Searching crystals that contain titanium for a wanted formation energy

Out of 11 crystals that contain titanium, we want the one with a formation energy of -3.187 eV/atom, within 0.050 eV/atom. Calculations use MACE-MPA-0 in MACE and treat one candidate at a time.

Previous calculations have already given the mean nearest-neighbour distance of all candidates, summarised below.

```
candidate	structure	mean nearest-neighbour distance (Å)
HfTi4Al2N7	R3m	2.100
TiTaCo2	P4/mmm	2.621
HfTiC2	P4/mmm	2.257
SrTiO3	R-3	2.005
TiSnSe	P3m1	2.666
La2TiAlS6	P4/mmm	2.526
TiPdSi2	Pmc2_1	2.452
TiTaGe2	R-3m	2.575
HfTiN	Cmmm	2.142
TiMoN2	Pmm2	2.152
TiMoN2	R-3m	2.127
```

In earlier work on crystals that contain titanium, crystals with a larger mean nearest-neighbour distance mostly had a higher formation energy. We rely on this trend, within crystals that contain titanium, to pick the next candidate.

We start with TiSnSe and obtain -0.539 eV/atom. The value exceeds the target. Next is SrTiO3, with a smaller mean nearest-neighbour distance, namely 2.005 Å. The calculation gives -3.204 eV/atom. This crystal matches the target of -3.187 eV/atom, and the search ends after two runs.